Our goal is to find, among 15 crystals with the spinel structure, a crystal with a longitudinal speed of sound of 7.35 km/s, to within 0.20 km/s. The longitudinal speed of sound is calculated with PET-OMat-S in UPET, one candidate at a time. We don't have to calculate the mean atomic mass. It is already known for all candidates:

| candidate | mean atomic mass (u) |
|---|---|
| AlCd2O4 | 45.11 |
| Y2CdSe4 | 86.59 |
| TiNi2O4 | 32.75 |
| MnNi2O4 | 33.76 |
| Mg2TiO4 | 22.92 |
| Sc2FeSe4 | 65.95 |
| Cr2CdSe4 | 76.04 |
| Al2CdSe4 | 68.89 |
| ZnAl2O4 | 26.19 |
| MgAl2O4 | 20.32 |
| Ni2AgTe4 | 105.09 |
| In2NiS4 | 59.51 |
| In2FeS4 | 59.10 |
| Co2NiTe4 | 98.14 |
| ZnIn2S4 | 60.47 |

We can use a trend from earlier results: among crystals with the spinel structure, when the mean atomic mass goes up, the longitudinal speed of sound mostly goes down. So when the longitudinal speed of sound should be lower, we pick a candidate whose mean atomic mass is higher.

Starting with AlCd2O4, the longitudinal speed of sound is 5.43 km/s.

This is below the target. The next crystal is MgAl2O4, whose mean atomic mass of 20.32 u is lower. It gives 9.56 km/s.

From the last two results, a straight line says we need a mean atomic mass of roughly 33.59 u. Among the remaining crystals, MnNi2O4 is nearest with 33.76 u. Its result is 5.64 km/s.

A straight line through the two latest results crosses the target at a mean atomic mass of about 27.90 u. So we pick ZnAl2O4, with 26.19 u, and get 8.61 km/s.

If we draw a straight line through the last two points, the target sits near a mean atomic mass of 29.40 u. The nearest remaining candidate is TiNi2O4, at 32.75 u, which gives 7.37 km/s.

This is the one, so we stop the search here.